For TiWO5 (I4mm), the pressure giving a minimum direct gap of 0.686 eV, within 0.005 eV, was sought. The runs used vdW-DF-cx in SIESTA. Runs were available for 0, 1.5, 3 and 6 GPa, and only for these.

At 0 GPa, the starting point, the result was 0.659 eV. Next came 3 GPa, which gave 0.708 eV. It was chosen because the first run, made at an extreme setting, had given a value that was too low, leaving settings on one side only. A linear estimate from the last two runs put the target at about 1.7 GPa. The run was made at 1.5 GPa, the closest setting available, and gave 0.683 eV. With this the target of 0.686 eV was met within the tolerance, and the search stopped.